Goal: find, among 8 crystals that contain indium, one with a transverse speed of sound of 2.445 km/s (±0.070 km/s). Each candidate is calculated in turn with PBEsol in VASP 6.6.1.

Each candidate's volume per atom, from earlier calculations:

| candidate | structure | volume per atom (Å³) |
|---|---|---|
| In2SeS | Pmn2_1 | 24.353 |
| ScGaIn2N4 | R-3m | 11.454 |
| VInFe2 | Heusler | 12.748 |
| Al2In2SbP3 | Amm2 | 24.819 |
| InAlN2 | R3m | 12.893 |
| Al3In2As5 | R3m | 24.937 |
| Ga2In2Bi3As | Pmm2 | 32.232 |
| InAuO2 | P6_3/mmc | 14.665 |

Going by past results for crystals that contain indium, those with a larger volume per atom mostly show a lower transverse speed of sound, and the candidate is chosen accordingly.

The first candidate is InAuO2, with a transverse speed of sound of 1.877 km/s. As the value fell short of the target, ScGaIn2N4, whose volume per atom is smaller at 11.454 Å³, was calculated next and gave 3.817 km/s. By a linear estimate the target needs a volume per atom of about 13.725 Å³. I ran InAlN2 (12.893 Å³), the nearest remaining, and got 3.698 km/s. Short answer: no hit. If the results so far and the search rule hold, the wanted crystal should have its volume per atom between 12.893 Å³ and 14.665 Å³, and the untried candidates all lie outside that range. Closest result: InAuO2 with 1.877 km/s.